At which biaxial strain in the (001) plane does the band gap of Re3S4Cl (P-1) reach 2.26 eV, to within 0.02 eV? We answer this with PBE0@PBE calculations in GPAW. Structure relaxation had been done separately, with PBE+D3(BJ). Runs are possible only at the following settings: -3, -1.5, 0, +1.5 and +3 %.

We start at 0 % and obtain 2.56 eV. The value is above the target. Since one run gives no direction, we try −3 % next, which gives 2.26 eV. This is within the tolerance, so the search ends here.